**Tuning the mean nearest-neighbour distance of LiIn2BiSe2 (I-4m2) by share of Se replaced by S**

Using the unnamed code with PBEsol, we search for the share of Se replaced by S giving LiIn2BiSe2 (I-4m2) a mean nearest-neighbour distance of 2.582 Å, within 0.002 Å. Only the settings 0, 25, 50, 75 and 100 % are available for runs.

At 50 %, the first result is 2.576 Å. The value is below the target. With only one point, the direction is unclear, so we try 0 % and get 2.629 Å. Next comes 25 %, between 0 % and 50 %, where the target lies. It gives 2.581 Å. This lies within the tolerance of the target, so the search ends after three runs.